Minimum direct gap of PbTiO3 (P4mm) as a function of biaxial strain in the (001) plane

For PbTiO3 (P4mm), we look for the biaxial strain in the (001) plane at which the minimum direct gap equals 2.18 eV within a tolerance of 0.01 eV. The answer is found by running PBEsol calculations in VASP at several settings. Because runs are possible only at 0, +0.5, +1 and +1.5 %, any setting outside this list lies beyond what the data set can address.

A first calculation at +1.5 % returns 1.89 eV. The search began at one end of the settings, where the result turned out too low. Only one direction was left open after that, and the following run, at +1 %, gave 1.97 eV. A linear estimate from the last two runs places the target near -0.31 %, so the next run is made at the nearest available setting, 0 %. It yields 2.18 eV. That result lies close enough to the target of 2.18 eV, and no further runs were needed.